### Searching for a wanted band gap across crystals that contain yttrium

Our goal is a crystal with a band gap of 3.68 eV, within 0.20 eV, chosen from 14 crystals that contain yttrium. The calculations use PBE in CP2K 2026.2, and we run them for one candidate at a time.

Earlier calculations give us the formation energy of every candidate. These values are collected in the following table.

```
candidate  structure  formation energy (eV/atom)
LaYRu4P4        C2/m                       −1.00
Y4As2Te3       P-6m2                       −1.06
YCuTeO          P3m1                       −1.52
LaYH2O4           Pm                       −2.59
LaLuY2O6        P3m1                       −3.42
Y6AlN7          C2/m                       −1.57
YPb2BiO6       Fm-3m                       −1.53
YNbSi4        I4/mmm                       −0.10
KYCuO3          Imm2                       −1.87
KYPt2Bi2        Pmm2                       −0.43
YSc2In2N5       R-3m                       −1.00
YInN2           C2/m                       −0.74
Sr2YSbO6        I4/m                       −2.56
Lu2Y2S5O          C2                       −2.29
```

Earlier results for crystals that contain yttrium show that those with a higher formation energy mostly have a smaller band gap. We can use this to guide our choice among the candidates.

The first candidate is Y4As2Te3. Its band gap comes out as 0.00 eV. Too low, so next comes LaLuY2O6 with a lower formation energy of −3.42 eV/atom, giving 3.96 eV. The result is above the target. Moving to a higher formation energy leads to LaYH2O4, whose formation energy is −2.59 eV/atom. The calculation gives 3.99 eV. Against our expectation, LaYH2O4 lands further from the target. This reminds us that the formation energy is not the whole story. We carry on with the search. Since the value exceeds the target, the next candidate should have a higher formation energy. The calculation for Lu2Y2S5O, whose formation energy is −2.29 eV/atom, gives 2.32 eV. The last two results define a straight line, and that line meets the target at a formation energy of about −2.53 eV/atom. Of the remaining candidates, Sr2YSbO6, with −2.56 eV/atom, is the best match. It gives 3.60 eV. This lies close enough to 3.68 eV, so the search ends with this crystal after five runs.